Which of 9 tin-doped crystals has a maximum gap near the Fermi level of 3.69 eV, within 0.10 eV? To answer this, I calculated the maximum gap near the Fermi level of one candidate after another with r2SCAN in VASP. For reference, the candidates and their distance to the site's neighbours, known from earlier calculations, are:

```
candidate  crystal structure                      defect  mean distance to neighbours (Å)
ScAlIn2O6                 R3  Sn-doped, cell of 40 atoms                           2.0913
ZnO              zinc blende  Sn-doped, cell of 32 atoms                           2.1770
Mg2Si           antifluorite  Sn-doped, cell of 48 atoms                           2.8448
AlCdAsSe                 R3m  Sn-doped, cell of 28 atoms                           2.7229
LuAl2BiO6                 R3  Sn-doped, cell of 40 atoms                           2.2806
NbInO4                  P2/c  Sn-doped, cell of 24 atoms                           2.0677
BiVO4                 I4_1/a  Sn-doped, cell of 24 atoms                           2.3618
Ga2InN3               P6_3mc  Sn-doped, cell of 36 atoms                           2.1144
AlInSbAs                P3m1  Sn-doped, cell of 36 atoms                           2.7961
```

Among tin-doped crystals, a larger distance to the site's neighbours has mostly gone with a smaller maximum gap near the Fermi level in earlier results, and I chose candidates accordingly.

The first candidate is Sn-doped Ga2InN3, whose maximum gap near the Fermi level comes out as 0.54 eV. Because this is too low, I picked Sn-doped NbInO4 next, with a smaller distance to the site's neighbours (2.0677 Å). The calculation yields 3.72 eV. This crystal is therefore the one I was looking for.